The aim is to find the shear strain between [001] and [110] at which AlP (zinc blende) has a minimum direct gap of 3.004 eV to within 0.006 eV. Each run is a PBEsol calculation in GPAW. Runs are restricted to 0, +0.75, +1.5 and +2.25 %, with no intermediate settings possible.

A first calculation at +1.5 % returns 3.049 eV. The value is above the target. To see the direction of change, the next run is at +0.75 %, which gives 3.090 eV. By a linear estimate, the target lies at about +2.32 %. The next run uses +2.25 %, the nearest available, and gives 3.001 eV. That matches the target of 3.004 eV within the tolerance, and the search stops here.